Which of 8 crystals that contain indium reaches a band gap of 1.11 eV, within 0.04 eV? To answer this, the band gap is calculated with r2SCAN in VASP, one candidate after another. Structural relaxation had been performed earlier with PBEsol, and the resulting crystal structures were used as they were. The mean atomic mass of each candidate is already known and is listed in the table below.

| candidate | mean atomic mass (u) |
|---|---|
| AlGaIn2As4 (R3m) | 78.3 |
| AlIn5Bi6 (P-4m2) | 154.6 |
| Ga4InSb3N2 (R3m) | 78.7 |
| Y2InN3 (Pmmm) | 55.8 |
| YZr2InN4 (Cmmm) | 55.3 |
| NbInGe2O6 (P4/mmm) | 44.9 |
| Ga5InN6 (P2/m) | 45.6 |
| InBN2 (P3m1) | 38.4 |

The choice of candidates is guided by earlier results for crystals that contain indium, in which the band gap is mostly smaller where the mean atomic mass is higher.

The search opens with Ga5InN6, for which the band gap comes to 0.54 eV. Since this is too low, a crystal with a lower mean atomic mass is taken next: InBN2, with a mean atomic mass of 38.4 u, which gives 1.12 eV. With this result, the crystal in question is identified as the one that was sought, after two runs in total.